## Adjustment of biaxial strain in the (0001) plane to a target mean nearest-neighbour distance in ZrTi3N4 (R-3m)

We determine the biaxial strain in the (0001) plane for which the mean nearest-neighbour distance of ZrTi3N4 (R-3m) comes to 2.1165 Å, within 0.0020 Å, by a sequence of calculations with PBEsol in VASP 6.6.1. At settings other than -1.6, -0.8, 0, +0.8 and +1.6 %, no runs could be done.

The calculation at 0 % serves as a starting point and gives 2.1330 Å. It is known that stretching a crystal usually moves its atoms apart. With the current value too high, the search therefore moves to −0.8 %, where the result is 2.1244 Å. A linear estimate from the last two results places the target near −1.53 %. The run is made at −1.6 %, the closest available setting, and yields 2.1161 Å. Since this value satisfies the tolerance, the search terminates after three runs.